The search looks among 14 crystals of four elements for one with a minimum direct gap of 1.35 eV, within 0.20 eV. Each candidate is calculated in turn with r2SCAN+D3(BJ)-ATM in the unnamed plane-wave code.

Earlier calculations provide the volume per atom of all candidates. They are collected in the table below.

| candidate | volume per atom (Å³) |
|---|---|
| Hf2SiGeO8 (I-4m2) | 11.150 |
| Sc2TaNbO8 (Cmmm) | 11.809 |
| K3Ta2NbO9 (P4/mmm) | 12.661 |
| KLaZnH6 (P3m1) | 11.026 |
| Al2Ga4As3P3 (P1) | 21.317 |
| TaNbAl2O8 (Cm) | 11.696 |
| Zn8Te2Se3S3 (P3m1) | 22.628 |
| Ba2ZrTiO6 (P4/mmm) | 13.695 |
| CsKNb2O6 (R3m) | 13.978 |
| YTaSi2O8 (I-4m2) | 10.954 |
| ZrHfGe2O8 (Cm) | 12.575 |
| K2TaNbO6 (Pm) | 12.761 |
| Al2GaIn2As5 (R3m) | 24.741 |
| Ba2TiSnO6 (Amm2) | 13.517 |

Among crystals of four elements, a larger volume per atom mostly goes with a smaller minimum direct gap, according to earlier results. The search made use of this.

1. First, ZrHfGe2O8 is tried. It gives a minimum direct gap of 4.78 eV.
2. The result is above the target. So the next candidate has a larger volume per atom: Zn8Te2Se3S3, at 22.628 Å³. It gives 0.84 eV.
3. From the last two results, a linear estimate gives a volume per atom of about 21.327 Å³. The next candidate is Al2Ga4As3P3, with 21.317 Å³. It gives 1.88 eV.

Of the values computed in three runs, the one for Zn8Te2Se3S3 (0.84 eV) came closest. By those results and the search rule, the wanted crystal should have a volume per atom between 21.317 Å³ and 22.628 Å³. No untried candidate falls there, so the search ends without a result.